We searched for the strain along [010] under uniaxial stress that brought the density of FeCo (C2/m) to 8.19 g/cm³, within 0.01 g/cm³, using PBE calculations performed with VASP 6.6.1. The grid of settings comprised 0, +1.5, +3 and +4.5 % only.

The search began at +3 %, where the value was 8.26 g/cm³. Because stretching a crystal usually lowers its density, and the result up to that point was too high, +4.5 % was chosen next. It gave 8.19 g/cm³. With this result inside the tolerance, the search ended.